**Screening crystals of space group P6_3/mmc by density**

The task is to find which of 13 crystals of space group P6_3/mmc has a density of 9.7 g/cm³, within 0.3 g/cm³. The density is calculated for one candidate at a time with rev-vdW-DF2 in Quantum ESPRESSO 7.5.

For every candidate, the mean atomic mass is known beforehand and given below.

\begin{tabular}{lr}
\hline
candidate & mean atomic mass (u) \\
\hline
MoS2 & 53.4 \\
Se2C & 56.7 \\
Mn2AsP2 & 49.3 \\
InSe & 96.9 \\
W2SbP2 & 110.3 \\
CoTe2 & 104.7 \\
MoSe2 & 84.6 \\
WSe2 & 113.9 \\
N & 14.0 \\
TaC & 96.5 \\
HfS2 & 80.9 \\
TaAs & 127.9 \\
SiC & 20.0 \\
\hline
\end{tabular}

Earlier results for crystals of space group P6_3/mmc show that those with a higher mean atomic mass mostly have a higher density. This guides which candidate to try next.

We start with Se2C, which gives 5.8 g/cm³. The result is below the target. We move to a crystal with a higher mean atomic mass, CoTe2 at 104.7 u, and obtain 7.4 g/cm³. Since the value is too low, we pick WSe2, whose mean atomic mass is higher at 113.9 u. The calculation gives 9.2 g/cm³. That is too low, so the next candidate has a higher mean atomic mass: TaAs, with 127.9 u. It gives 9.8 g/cm³. Its result is within the tolerance, so the search stops here with this crystal as the answer.